For Mn2CuIr (Pmmm), the strain along [100] under uniaxial stress giving a uniaxial stress of -3.46 GPa, with a tolerance of 0.60 GPa, was searched for. The calculations were carried out at the PBE level using GPAW 26.7.0. Calculations can be performed only at the following settings: -2.4, -1.2, +1.2 and +2.4 %.

The first run, at -2.4 %, gave -6.55 GPa. So far the result is too low. It is known that more stretching needs more tensile stress. Accordingly, +1.2 % is chosen as the next setting, and 2.61 GPa is obtained. Drawing a straight line through the last two points yields about -1.2 % for the target. The next run was therefore performed at -1.2 %, giving -3.05 GPa. The tolerance is met, and the search is concluded with three runs in total.